Which biaxial strain in the (110) plane brings the mean nearest-neighbour distance of Nb4N3 (I4/mmm) to 2.1736 Å, give or take 0.0020 Å? The calculations below, done with PET-OMat-S in UPET, settle it. As for the grid, it covers -1.5, -0.75, 0, +0.75 and +1.5 % and nothing in between, since no other settings could be run.

A first run at 0 % yields 2.1982 Å. So far the result is too high, and stretching a crystal usually moves its atoms apart. That points to −0.75 %, and running it gave 2.1868 Å. From a linear estimate through the last two runs, the target should be near −1.62 %. The closest available setting, −1.5 %, gives 2.1738 Å. That is within tolerance of the target, so the search stops here.

Below is each run mentioned above, listed in the order it was made.

| strain (%) | mean nearest-neighbour distance (Å) |
|---|---|
| 0 | 2.1982 |
| −0.75 | 2.1868 |
| −1.5 | 2.1738 |